The question is which biaxial strain in the (001) plane gives TiSi2O6 (C2) a band gap of 4.059 eV, allowing 0.005 eV. It is settled by RPBE calculations in SIESTA. Calculations are available only at the following settings: -1.5, -0.75, 0, +0.75 and +1.5 %.

At 0 %, the starting point, the result is 4.111 eV. The result exceeds the target. To find the direction, a second run follows at -1.5 % and yields 4.160 eV. Drawing a straight line through the two latest results puts the target near +1.59 %. At +1.5 %, the nearest setting, the result is 4.061 eV. Here the result is close enough to 4.059 eV to fall within the tolerance, which ends the search.